### An elastic constant C11 to order: picking from crystals that contain cadmium

Among 10 crystals that contain cadmium, we look for one whose elastic constant C11 is 221.57 GPa, give or take 7.00 GPa, using MACE-MPA-0 in MACE to calculate one candidate after another.

Earlier calculations supply one number per candidate, the formation energy:

| candidate | formation energy (eV/atom) |
|---|---|
| Cd3As2 (Ia-3) | −0.082 |
| Zn4CdO5 (R3m) | −1.456 |
| MgCdGeSnO6 (R3) | −1.851 |
| CaCdAsCl (P-6m2) | −1.142 |
| Zn2CdO3 (P3m1) | −1.388 |
| Mg3Cd2Te2Se3 (R3m) | −0.881 |
| Cd5Se4O (I4/mmm) | −0.549 |
| Mg3CdO4 (Pm-3m) | −2.290 |
| CdAu2Pt2Ge (P-6m2) | −0.117 |
| Mg10CdPb (P-62m) | −0.027 |

Within crystals that contain cadmium, earlier results link a higher formation energy to a lower elastic constant C11 in most cases. That link steers the choice. Calculated first, Mg10CdPb yields an elastic constant C11 of 55.20 GPa. The result is too low. Aiming higher, we pick a candidate with a lower formation energy, namely Zn4CdO5 with −1.456 eV/atom, and obtain 171.17 GPa. A straight-line estimate from the last two runs calls for a formation energy of around −2.077 eV/atom. Next comes Mg3CdO4, the nearest remaining candidate at −2.290 eV/atom, which gives 224.91 GPa. This crystal meets the target, and the search stops here.